### Search over share of N replaced by C for a chosen density of states near the Fermi level of TiNbN2 (P4/mmm)

At which share of N replaced by C does the density of states near the Fermi level of TiNbN2 (P4/mmm) come to 0.323 states/eV per atom, within 0.003 states/eV per atom? The search answers this with r2SCAN calculations in VASP 6.6.1. Atomic positions and cells were relaxed beforehand with PBEsol. Calculations are available only at 0, 25, 50, 75 and 100 %.

A first calculation at 75 % yields 0.314 states/eV per atom. The target is higher than this. To learn which way to go, a second run is made at 100 %. It yields 0.294 states/eV per atom.

The value moved away from the target. So the search turns to 50 %, on the other side. The value there is 0.330 states/eV per atom. Between 50 % and 75 % there is no further setting. Their results enclose the target of 0.323 states/eV per atom. Neither lies within the tolerance. 50 % is closest, with 0.330 states/eV per atom. The target would be reached at about 61 % on a straight line.